The goal is a Young's modulus of 191.46 GPa, within 10.00 GPa. We test 14 crystals of space group R3m one by one, using PET-OMat-S in UPET 0.3.1.

Known values of mean nearest-neighbour distance from earlier calculations:

```
candidate,mean nearest-neighbour distance (Å)
Al4GaAs5,2.483
Ge2SnN4,2.002
MgBe3Se2S2,2.191
Hf2TiNb2N5,2.197
TiTaW5Mo,2.736
MgCd4SeS4,2.552
Be2Cd5S7,2.368
Ga3In4P7,2.459
Na3SbSe3S,2.622
Zn4CdS5,2.373
CaScTlN2,2.285
MgHg3SeS3,2.564
VAlC2,1.909
ZrHf2Ge2O10,2.088
```

In earlier results for crystals of space group R3m, a lower Young's modulus mostly comes with a larger mean nearest-neighbour distance. Candidates are chosen with this in mind. The first candidate is Ge2SnN4. Its Young's modulus comes out at 300.17 GPa. Too high, so a crystal with a larger mean nearest-neighbour distance is tried: CaScTlN2, at 2.285 Å, which gives 134.92 GPa. A straight line gives about 2.188 Å for the mean nearest-neighbour distance. Among the remaining crystals, MgBe3Se2S2 (2.191 Å) is nearest. The result is 89.42 GPa. The value for MgBe3Se2S2 moved away from the target. Thus mean nearest-neighbour distance is not the only factor. We go on. Since the value is too low, we try ZrHf2Ge2O10. Its mean nearest-neighbour distance of 2.088 Å is smaller. The result is 190.54 GPa. This crystal is the one sought, and the search stops.